Setting the transverse speed of sound of ScAs (rock salt) by share of Sc replaced by La

For ScAs (rock salt), I searched for the share of Sc replaced by La that gives a transverse speed of sound of 2.208 km/s, within 0.080 km/s. The runs used PET-OMAD-S in UPET 0.3.1. The settings available to me are 0, 25, 50 and 100 %, and nothing in between.

At 25 %, the first result is 2.566 km/s. This is too high. I needed a second point to see the direction. At 50 % I get 2.260 km/s. That is close enough to the target of 2.208 km/s, and I stopped there.